# Matching the maximum zone-centre phonon frequency without LO shift to a target across crystals that contain zinc

Which of 16 crystals that contain zinc has a maximum zone-centre phonon frequency without LO shift of 974.2 cm⁻¹, within 30.0 cm⁻¹? The maximum zone-centre phonon frequency without LO shift is calculated with HSE06 in the unnamed code, one candidate at a time.

Previous calculations provide the volume per atom for each candidate, shown in the table.

```
candidate   structure  volume per atom (Å³)
ZnGa2O4        spinel                  10.3
HfTiZn2O6          R3                  10.9
Y3Zn2Ag        P4/mmm                  23.4
ZnInAsSe          R3m                  26.1
SrZnCuGe2       I-4m2                  19.5
Zn2AlAuTe4      I-42m                  29.5
HfZn2SnO6          R3                  11.5
ZnO2             Pa-3                   9.7
Zn2AlAgTe4      I-42m                  29.9
ZnGeSb2         I-42d                  28.7
Ca2ZnWO6         I4/m                  11.8
Mg5ZnTe6        P-31m                  25.7
LaZnSi       P6_3/mmc                  22.6
HfZn3Ga3         R-3m                  18.2
Zn2GaPN4          I-4                  10.6
HfZnCu2S4       I-42m                  20.2
```

Among crystals that contain zinc, a larger volume per atom has mostly gone with a lower maximum zone-centre phonon frequency without LO shift in earlier results, and the search uses this.

First run: HfTiZn2O6, giving 778.2 cm⁻¹.

Since that is too low, ZnO2, with a smaller volume per atom of 9.7 Å³, is next. Result: 972.3 cm⁻¹.

This crystal matches the target value 974.2 cm⁻¹, so the search stops after two runs.